I searched for the biaxial strain in the (001) plane that gave FeNi (P4/mmm) an in-plane stress of -4.6 GPa within 0.3 GPa, calculating each setting with EAM in LAMMPS. The calculations could only be run at -2, -1, +1 and +2 %.

The first run, at +2 %, gave 2.4 GPa. With the result too high, I used the fact that more stretching needs more tensile stress to pick the side of the next step. +1 % gave 1.5 GPa. Right direction, not far enough. The next run, further along at -1 %, gave -2.0 GPa. The last two runs, joined by a straight line, pointed to about -2.5 %. The closest setting I could use was -2 %, and it gave -4.4 GPa. That was within the tolerance of the target, so the search stopped there.